# Searching sulfur-doped crystals for a wanted change in volume per atom

Which of 12 sulfur-doped crystals has a change in volume per atom of 2.667 %, within 0.200 %? To find out, we run MACE-MPA-0 calculations in MACE, one candidate per run. We can write down the distance to the site's neighbours for each candidate, since earlier calculations already give it:

```
candidate   crystal structure                     defect  mean distance to neighbours (Å)
BaAl5O9              P6_3/mmc  S-doped, cell of 30 atoms                             2.22
Mg2ZnCdSe4              I-42m  S-doped, cell of 32 atoms                             2.50
MgTa2O6              P4_2/mnm  S-doped, cell of 36 atoms                             2.32
TiN                 rock salt  S-doped, cell of 32 atoms                             2.30
Zr2N                 P4_2/mnm  S-doped, cell of 24 atoms                             2.46
AlGaInP3                 P3m1  S-doped, cell of 24 atoms                             2.57
Sc6InN7                  C2/m  S-doped, cell of 28 atoms                             2.46
ThSeO                  P4/nmm  S-doped, cell of 24 atoms                             3.24
NaLiAsPN4                 I-4  S-doped, cell of 32 atoms                             2.21
Ga2AsN                    R3m  S-doped, cell of 28 atoms                             2.54
AlGa2N3                 I-4m2  S-doped, cell of 30 atoms                             2.29
Sc3InO                  Pm-3m  S-doped, cell of 35 atoms                             2.41
```

Because earlier results for sulfur-doped crystals show a larger distance to the site's neighbours mostly paired with a smaller change in volume per atom, the distance to the site's neighbours guides which candidate to try. The first candidate is S-doped ThSeO, and it gives -0.670 %. This undershoots. The search turns to S-doped AlGaInP3, whose distance to the site's neighbours is smaller at 2.57 Å. The result is -0.413 %. Below the target. Next is S-doped NaLiAsPN4, whose distance to the site's neighbours is smaller at 2.21 Å, giving 4.197 %. A straight line through the last two results puts the target at a distance to the site's neighbours of about 2.33 Å. Of the candidates left, S-doped MgTa2O6 is nearest, at 2.32 Å, and gives 2.644 %. The crystal S-doped MgTa2O6 meets the target with 2.644 %, after four runs.